### Finding the share of Zn replaced by Pb that gives ZnO (zinc blende) the wanted lattice parameter a

Task: find the share of Zn replaced by Pb at which the lattice parameter a of ZnO (zinc blende) reaches 4.6054 Å, within 0.0060 Å. Calculations use PBEsol in the unnamed plane-wave code. Runs are possible at 0, 3.7, 6.25 and 12.5 % only.

First run, at 12.5 %: 4.6669 Å. Run one was made at an extreme setting and came out too high. That leaves settings on one side only. 6.25 % is next, with a result of 4.6020 Å. The result is close enough to 4.6054 Å. The search ends here, after two runs.